**Screening crystals of four elements by transverse speed of sound**

The question is which of 11 crystals of four elements has a transverse speed of sound of 2.78 km/s, within 0.03 km/s. The transverse speed of sound is calculated with LDA in GPAW, one candidate at a time.

What is known beforehand is the mean atomic mass of each candidate, as given below.

```
candidate,structure,mean atomic mass (u)
YScAlN3,P3m1,33.8
K2Li2TeS,Imma,42.0
Li2ZnSnS4,I-42m,40.8
CaScGeH,P-6m2,39.7
Ba3SrLi4P4,C2/m,54.3
AlGaIn2Sb4,P-42m,101.7
BaScGeH,P-6m2,64.0
Y4AsPS3,P-6m2,62.0
LiIn2AgTe4,I-4,106.9
SrScGeH,P-6m2,51.6
YScTa2O8,P2,52.0
```

Within crystals of four elements, previous results suggest that a higher mean atomic mass usually comes with a lower transverse speed of sound, so the mean atomic mass serves as a guide.

Starting with YScAlN3, the calculation gives 5.08 km/s. Since the result lies above the target, the next candidate should have a higher mean atomic mass. The crystal AlGaIn2Sb4, with 101.7 u, gives 2.19 km/s. As the result is too low, the search moves to a lower mean atomic mass and takes Y4AsPS3 (62.0 u), which comes out at 2.79 km/s. The value is close enough to the target of 2.78 km/s, so the search ends with this crystal.